Finding the biaxial strain in the (001) plane that gives Sn4Te2SeS (P2/m) the wanted in-plane stress

Using UPET 0.3.1 with PET-OMAD-S, I searched for the biaxial strain in the (001) plane at which the in-plane stress of Sn4Te2SeS (P2/m) comes to 1.68 GPa, within 0.20 GPa. The runs are limited to the following settings: -3, -1.5, +1.5 and +3 %.

Run 1 at +1.5 % comes out at 0.85 GPa.

The value so far is too low. Since more stretching needs more tensile stress, the next run goes to +3 %, which gives 1.59 GPa. That is within the tolerance, so the search stops here.